Finding the share of Ca replaced by Zn for a set longitudinal speed of sound in CaO (rock salt)

The task is to find the share of Ca replaced by Zn that brings the longitudinal speed of sound of CaO (rock salt) to 8.10 km/s, within 0.08 km/s. Each run uses PBEsol in Quantum ESPRESSO. Runs are possible at 0, 25, 75 and 100 % only.

At 25 %, the first calculation gives 7.52 km/s. Too low so far. Since one run cannot show the direction, the search tries 100 % next, which gives 6.37 km/s. The step went the wrong way, so the run at 0 %, on the other side, follows and gives 8.06 km/s. The run at 0 % meets the target of 8.10 km/s with 8.06 km/s, after three runs in all.